Finding the share of Ni replaced by Ti at which Al3NiPt (P3m1) reaches a target density

We look for the share of Ni replaced by Ti at which Al3NiPt (P3m1) has a density of 6.998 g/cm³. A difference of 0.060 g/cm³ is allowed. The runs use r2SCAN in VASP 6.6.1. The choice is limited to 0, 33.3, 66.7 and 100 %. A run at a setting in between is not possible.

Our first calculation is at 66.7 %. It yields 6.608 g/cm³.

The value is too low. We do not yet know the direction, so a second run is made at 33.3 %. The result is 7.006 g/cm³.

The value matches 6.998 g/cm³ within the tolerance, and no further run is needed.